Calculations at the PBEsol level with GPAW were used to find the biaxial strain in the (010) plane for which the band gap of TaBi2SbO8 (Cm) equals 2.76 eV to within 0.01 eV. Runs can be performed only at the settings -0.75, 0, +0.75 and +1.5 %, and no intermediate values are accessible.

A first run at 0 % gave 2.66 eV. As the result fell short of the target and one run does not indicate the direction, a second calculation was performed at -0.75 %, yielding 2.65 eV. Since the previous change moved the result away from the target, the next run was made on the opposite side, at +1.5 %, yielding 2.77 eV. This result agrees with the target within the tolerance, so that no further runs were required.